We search 13 sheets that contain gallium for a band gap of 0.85 eV. The tolerance is 0.07 eV. Candidates are calculated one after the other with PBE+D3(BJ) in GPAW.

The table lists the mean nearest-neighbour distance of each candidate, taken from earlier calculations.

| candidate | form | mean nearest-neighbour distance (Å) |
|---|---|---|
| GaInTeSe | 4 layers | 2.6348 |
| GaIn2Se4 | 2 layers | 2.5836 |
| GaInSeS | turned 180°, S over Ga | 2.5079 |
| GaIn2Te4 | single layer | 2.7720 |
| GaTe | turned 180°, Te over Ga | 2.5643 |
| Ga5In3Se8 | single layer | 2.5148 |
| Ga4TeSe3 | 2 layers | 2.4904 |
| Ga4In2Se3S3 | 2 layers | 2.4323 |
| Ga5InSe6 | 2 layers | 2.4871 |
| GaInSe2 | turned 180°, Se over a hollow | 2.5715 |
| Ga2In4TeSe5 | 2 layers | 2.5978 |
| Ga2SeS | parallel, Se over Ga | 2.4193 |
| Ga3InSe2S2 | 2 layers | 2.4207 |

This trend holds for sheets that contain gallium in earlier results: a larger mean nearest-neighbour distance mostly means a smaller band gap. It guides the next choice.

1. We start with GaIn2Te4. It gives 0.00 eV.
2. Below the target, the search moves to a smaller mean nearest-neighbour distance and takes GaInTeSe (2.6348 Å). This gives 0.36 eV.
3. Linear estimate: a mean nearest-neighbour distance of about 2.4481 Å. Nearest remaining candidate: Ga4In2Se3S3, at 2.4323 Å. Result: 1.45 eV.
4. A straight line gives about 2.5438 Å for the mean nearest-neighbour distance. Among the remaining crystals, GaTe (2.5643 Å) is nearest. The result is 0.83 eV.

This is the crystal sought. In total, four runs were made.